## Minimum direct gap of SiO2 (P4_12_12) as a function of thickness of a film with (001) faces

For SiO2 (P4_12_12), the minimum direct gap depends on the thickness of a film with (001) faces. This search finds the thickness of a film with (001) faces that gives a minimum direct gap of 5.738 eV, within 0.010 eV. The calculations are done with HSE06@PBE in GPAW. The calculations start from structures that had already been relaxed with PBEsol. Calculations are restricted to the settings 5.3, 10.6, 15.8 and 21.1 Å.

The search starts at 10.6 Å. The result is 5.672 eV. Since the value is too low, the setting has to change. Which way to change it is unknown after one run. The run at 5.3 Å gives 5.325 eV.

The value moved further from the target. The setting is changed in the other direction, to 15.8 Å. There the value is 5.744 eV. This value lies within the tolerance. The search is complete after three runs.